The task is to find, among 10 films that contain copper, one with a surface energy of 1.44 J/m² ± 0.05 J/m². The candidates are calculated one after another with EAM in LAMMPS 22 Jul 2025. Values of mean nearest-neighbour distance, known from earlier calculations, are as follows for each candidate.

```
candidate       crystal structure    film  mean nearest-neighbour distance (Å)
CuAu3(311)             Cu3Au type   7.2 Å                                2.598
Ni3CuPt2(001)                P2/m  18.7 Å                                2.519
CuAu(110)                  P4/mmm  12.1 Å                                2.647
Al5Cu(001)                   P2/m   6.7 Å                                2.664
AlCuAg2(11-20)               P3m1   8.5 Å                                2.663
CoCuPt2(110)                 Pmmm   6.5 Å                                2.556
AlCu3(010)                 P2_1/m   6.7 Å                                2.523
CoNi2Cu(110)                 Pmm2   4.0 Å                                2.475
AlCu(11-20)                  R-3m   9.6 Å                                2.574
NiCu2(110)                   C2/m   7.4 Å                                2.479
```

For films that contain copper, earlier results suggest that a larger mean nearest-neighbour distance usually comes with a lower surface energy, so the choice follows that trend. The calculation for CuAu3(311), the first candidate, gives a surface energy of 1.51 J/m². Since the value exceeds the target, we turn to a crystal with a larger mean nearest-neighbour distance, CuAu(110) (2.647 Å). Its result is 1.42 J/m². The search ends here after two runs: this crystal meets the target.